**Search among crystals that contain cadmium for a target Fermi velocity**

Among 11 crystals that contain cadmium, one with a Fermi velocity of 9.644 ×10⁵ m/s is sought. The tolerance is 0.300 ×10⁵ m/s. Candidates are calculated one after another with LDA in VASP. Atomic positions and cells were relaxed beforehand with PBEsol. The table below lists the known mean atomic mass of each candidate.

\begin{tabular}{lr}
\hline
candidate & mean atomic mass (u) \\
\hline
CdAg2Sn (F-43m) & 111.72 \\
MnCdCoSi (P4mm) & 63.59 \\
CdGeAsP (R3m) & 72.73 \\
Cd2SeS (P4/mmm) & 83.96 \\
NaScCdHg (P4mm) & 95.24 \\
ZnCdPt2 (P4/mmm) & 141.99 \\
Cd2SeS (R-3m) & 83.96 \\
Zn2CdSn (F-43m) & 90.47 \\
CdSnTeSe (R3m) & 109.42 \\
CdAu2Sn (F-43m) & 156.26 \\
MnCdSeS (R3m) & 69.59 \\
\hline
\end{tabular}

Within crystals that contain cadmium, the Fermi velocity is mostly higher where the mean atomic mass is higher. This rule from earlier results directs the search. The search starts with NaScCdHg. The result is 3.785 ×10⁵ m/s. The target is higher than this. A higher mean atomic mass is needed. ZnCdPt2, with 141.99 u, yields 10.619 ×10⁵ m/s. This result is too high. A crystal with a lower mean atomic mass is therefore next. This is CdAg2Sn, with a mean atomic mass of 111.72 u. It gives 9.815 ×10⁵ m/s. The target of 9.644 ×10⁵ m/s is reached within the tolerance. This crystal is the answer, found after three runs.